Finding the biaxial strain in the (001) plane at which HfTiO4 (I-4m2) has the desired minimum direct gap

This search concerns HfTiO4 (I-4m2): which biaxial strain in the (001) plane brings its minimum direct gap to 2.626 eV, within 0.020 eV? Each run is a calculation with PBEsol in FLEUR. Runs may be made at -2.4, -1.2, 0, +1.2 and +2.4 %. No other settings are possible.

A first run is made at 0 %. It gives 2.514 eV. Since the result lies below the target and the direction is not yet known, a second run is made at +2.4 %, giving 2.429 eV. By a linear estimate from the last two runs, the target lies near −3.2 %. The closest available setting, −2.4 %, gives 2.687 eV. A straight line through the last two runs reaches the target at about −1.3 %. The nearest setting available is −1.2 %, which gives 2.589 eV. The settings −2.4 % and −1.2 % are adjacent, and the target, 2.626 eV, falls between their results. Neither lies within the tolerance, so the search ends without a match. The nearest result is that of −1.2 %, 2.589 eV. Linear interpolation places the target at about −1.7 %.